Calculations with VASP 6.6.1 at the r2SCAN level are used to find the biaxial strain in the (100) plane at which Co2NiPtB4 (Pm) has a volume per atom of 8.406 Å³ ± 0.008 Å³. Runs exist for -1.5, -1, -0.5 and 0 % only. Other settings are not covered.

At 0 %, the first calculation yields 8.512 Å³. Value so far: too high. Physically, stretching a crystal usually gives it more volume. The search therefore moves to -1 %, with the result 8.431 Å³.

A straight line through the last two runs reaches the target at about -1.31 %. The nearest available setting is -1.5 %, which gives 8.392 Å³. Result: no setting within the tolerance. Neighbouring settings -1.5 % and -1 % give values on either side of 8.406 Å³. The nearer one is -1.5 %, at 8.392 Å³. Interpolating linearly, 8.406 Å³ would be reached at about -1.32 %.